Search over share of Cd replaced by Ag for a set density of Cd (fcc)

Aim: find the share of Cd replaced by Ag at which Cd (fcc) has a density of 9.8 g/cm³ (tolerance 0.1 g/cm³). Method: r2SCAN, run in VASP. The available settings are 0, 12.5, 50, 75 and 100 %. No runs are possible between or beyond them.

The first calculation, at 75 %, comes out at 10.1 g/cm³.

That is above the target. With only one point the direction is unclear, so a second run at 12.5 %, giving 8.9 g/cm³.

A straight line through the last two runs reaches the target at about 59 %. Nearest available setting is 50 %, which gives 9.8 g/cm³.

That meets the target of 9.8 g/cm³ within tolerance. No further runs needed.